The question here is which of 10 crystals that contain germanium has a minimum direct gap of 1.14 eV, within 0.03 eV. We calculate the minimum direct gap for one candidate at a time with SCAN in VASP 6.6.1. The structures used here come from an earlier relaxation with rev-vdW-DF2.

Here are the candidates with their known mean atomic mass:

| candidate | structure | mean atomic mass (u) |
|---|---|---|
| GaGe2BiS5 | P3m1 | 65 |
| Ge2As2Te4S | R3m | 93 |
| GeSnSe2 | P2_1/m | 87 |
| GeSb2Te2Se2 | R3m | 104 |
| Ge4Se3S | Pm | 70 |
| ZnGeSn2O4 | Cm | 55 |
| MgGe2SnS5 | P3m1 | 50 |
| ScGe2SbSe5 | P3m1 | 79 |
| Ge2SeS | Pmn2_1 | 64 |
| MgGeTeSe | P-6m2 | 76 |

In earlier results for crystals that contain germanium, the crystals with a smaller minimum direct gap were mostly the ones with a higher mean atomic mass, so we use the mean atomic mass to guide the search.

The first candidate, ZnGeSn2O4, gives 1.40 eV. The result is above the target, so we move to a higher mean atomic mass and try Ge4Se3S, at 70 u. It gives 1.15 eV. This crystal meets the target of 1.14 eV within the tolerance, and the search ends.